Using PBE+D4 in CP2K, we calculate the mean nearest-neighbour distance of CdHgTeS (Pmm2) at several values of the biaxial strain in the (001) plane until it reaches 2.6392 Å, within 0.0008 Å. Calculations are available only at -1, 0, +1 and +2 %, so the answer has to be chosen from among these settings.

At +1 %, the first run gives a value of 2.6498 Å. The result up to now is too high. It is known that stretching a crystal usually moves its atoms apart, so the setting should be changed in that sense, and we therefore try −1 %, obtaining 2.6389 Å.

Since this lies within the tolerance of the target value, we stop here, having made two runs in total. An interpolation between the runs puts exactly 2.6392 Å at roughly −0.94 %.